We want the strain along [001] under uniaxial stress that brings the minimum direct gap of Sb2Se3 (Pnma) to 1.147 eV, give or take 0.010 eV. Calculations with r2SCAN+D3(BJ), run in the unnamed plane-wave code, are used to find it. Worth bearing in mind that runs are limited to -2, -1, 0, +1 and +2 %.

A first calculation at -2 % comes out at 1.052 eV. Value too low on the first run, at the limit of the range. With only one side left to try, 0 % is the obvious next step. It returns 1.151 eV. Inside the tolerance, so no further runs are needed. Two runs in all. Exactly 1.147 eV would fall at about -0.08 %, interpolating between the runs.